## Determination of the shear strain between [11-20] and [1-100] at which CsCdBr3 (P6_3/mmc) attains a prescribed minimum direct gap

The shear strain between [11-20] and [1-100] at which the minimum direct gap of CsCdBr3 (P6_3/mmc) attains 2.815 eV, to within 0.006 eV, is to be determined. For this purpose, calculations are carried out with PBEsol using GPAW. The settings open to calculation are restricted to 0, +1.8, +3.6 and +5.4 %.

A value of 2.848 eV results from the first run, at 0 %. A value that is too high was obtained in the first run, which used the end point of the range of settings. The remaining settings all lie on one side of it, and +3.6 % is taken next. It gives 2.776 eV. A straight line drawn through the last two points meets the target at about +1.6 %. The next run is carried out at the nearest available setting, +1.8 %, with the result 2.814 eV. The tolerance is thereby met, and no further runs are needed.